Finding the biaxial strain in the (100) plane that gives TiMoN2 (Cc) a target volume per atom

We search for the biaxial strain in the (100) plane that brings the volume per atom of TiMoN2 (Cc) to 9.77 Å³ within 0.02 Å³, using r2SCAN in VASP 6.6.1. Runs are available at -1.5, -0.75, 0, +0.75 and +1.5 % and at no other setting.

At 0 %, the first calculation yields 9.91 Å³. The value so far is too high. Since stretching a crystal usually gives it more volume, the search moves to -1.5 %, which gives 9.78 Å³. That meets the target of 9.77 Å³ within the tolerance, and the search stops after two runs.